I search for the share of Cd replaced by Hg that gives CdS (wurtzite) a mean nearest-neighbour distance of 2.564 Å, within 0.001 Å. The runs use PET-OMat-S+D3(BJ) in UPET 0.3.1. The available runs cover 0, 33.3, 66.7, 83.3 and 100 %, with nothing in between.

The first run, at 33.3 %, gives 2.543 Å. That is too low, and one run does not tell me which way to go, so I make a second run at 66.7 %. It gives 2.548 Å.

The last step goes the right way but not far enough, so I move on to 100 %. It gives 2.564 Å. That result is close enough to 2.564 Å, and the search ends after three runs.